## Screening crystals of space group Pm by mean nearest-neighbour distance

The search covers 12 crystals of space group Pm. The goal is a mean nearest-neighbour distance within 0.0400 Å of 1.6596 Å, computed with PBEsol in Quantum ESPRESSO 7.5 for one candidate after another.

The candidates and their known mean atomic masses:

| candidate | mean atomic mass (u) |
|---|---|
| B2AsN | 27.64 |
| In4Sb2AsP | 101.09 |
| FeOsSb3As | 114.38 |
| CsRb3As4O8 | 51.06 |
| HfPt4Si3 | 130.38 |
| NbW2CN2 | 83.44 |
| Al2GaB5N8 | 18.11 |
| Ni2CuAg3Sn2 | 92.75 |
| TaNbVSbO10 | 43.32 |
| Mg3Zn2CdO6 | 34.34 |
| Co2Pt2Si3Ge | 83.11 |
| Ti4Ni4Si3Ge | 48.59 |

Among crystals of space group Pm, a higher mean atomic mass has mostly gone with a larger mean nearest-neighbour distance in earlier results, and the search uses this. The first calculation, for FeOsSb3As, gives a mean nearest-neighbour distance of 2.4784 Å. The result lies above the target. A crystal with a lower mean atomic mass comes next, B2AsN (27.64 u), and gives 1.6817 Å. That matches the target of 1.6596 Å, and the search among the crystals stops here.